This section determines, by PBE calculations in GPAW, the biaxial strain in the (110) plane that brings the density of AlB3N4 (P-4m2) to 3.557 g/cm³ with a tolerance of 0.010 g/cm³. It should be borne in mind that the workflow permits runs at -3, -1.5, 0, +1.5 and +3 % alone.

Starting at 0 % yields 3.415 g/cm³. It is known that stretching a crystal usually lowers its density. With the present value too low, the search therefore moves to -3 %, which returns 3.561 g/cm³. This falls within tolerance, so the search is complete after two runs.